Determination of the biaxial strain in the (001) plane at which TiVGe4 (F222) reaches a target density

Objective: find the biaxial strain in the (001) plane at which the density of TiVGe4 (F222) reaches 7.34 g/cm³ within 0.01 g/cm³. Each run is a PET-OMAD-S calculation in UPET. Runs are available only at the following settings: -2.4, -1.6, -0.8 and 0 %.

First run: setting 0 %, result 7.25 g/cm³.

Because stretching a crystal usually lowers its density, and the value obtained so far is too low, the search moves to -0.8 %. This run gives 7.34 g/cm³.

This meets the target within the tolerance, which concludes the search.